Calculations with PBE+U, carried out in VASP for one candidate after another, are used to find which of 12 crystals of space group I4_1/amd has a volume per atom of 13.8 Å³ within 0.2 Å³.

Already available for all candidates is the mean atomic mass, listed in the following table.

```
candidate   mean atomic mass (u)
TiFe2O4                    31.94
GdVO4                      45.36
EuZn10Cd                   76.51
EuZn3Sn8                  108.15
GdCoNi8Si2                 61.82
PrVO4                      42.64
Ni2SbO5                    39.89
Ni2AsO5                    34.04
Ni2PO5                     28.54
Gd2Ru2O7                   57.15
Cr2SbO5                    38.22
Ta2Fe2O7                   53.23
```

Previous results for crystals of space group I4_1/amd indicate that a higher mean atomic mass mostly comes with a larger volume per atom. Candidates are chosen with this in mind.

Calculated first, GdVO4 has a volume per atom of 14.3 Å³.

The result lies above the target. The next candidate therefore has a lower mean atomic mass, namely PrVO4 at 42.64 u, and gives 15.3 Å³.

With PrVO4, the result departs from the target rather than approaching it. This shows that the mean atomic mass is not all that matters, and the search continues. Since the value exceeds the target, the search moves to Ni2AsO5, whose mean atomic mass of 34.04 u is lower. Its result is 11.9 Å³.

The linear estimate from the last two results is a mean atomic mass of about 38.85 u. Closest to this among those left is Cr2SbO5 at 38.22 u, giving 13.8 Å³.

With this result inside the tolerance, the search among the crystals stops here.